The aim here is to find, among 13 crystals of four elements, one with a maximum zone-centre phonon frequency without LO shift of 309.4 cm⁻¹ to within 20.0 cm⁻¹. Each candidate is calculated in turn using MACE-MPA-0 in MACE.

Earlier calculations give the mean nearest-neighbour distance of each candidate, as listed below.

```
candidate,mean nearest-neighbour distance (Å)
NaLiCu2Se2 (P4mm),2.642
Sr4CuAgO8 (C2/m),2.124
Sr3ZrMoO7 (I4mm),2.188
Rb2NaSbI6 (P4/mmm),3.207
Ge2BiSb3Te8 (Pm),2.989
Mg2TiSnO6 (Pmm2),1.940
AlGa2Sb2As (P3m1),2.578
Cd4HgTe3S2 (Cm),2.670
ScGaBi2O6 (R-3),2.112
Ta4FeTe4Se4 (F-43m),2.566
TaAlCoAg (F-43m),2.689
Hf2CoAuSn2 (R3m),2.622
TaCo8NiW2 (Pmm2),2.532
```

Earlier work on crystals of four elements suggests a helpful rule for them: where the mean nearest-neighbour distance is larger, the maximum zone-centre phonon frequency without LO shift is mostly lower. This guides the choice. First up is Cd4HgTe3S2, which gives 253.1 cm⁻¹. With the result below the target, we try AlGa2Sb2As, whose mean nearest-neighbour distance of 2.578 Å is smaller. Its result is 296.4 cm⁻¹. So this crystal is the one sought, found in two runs.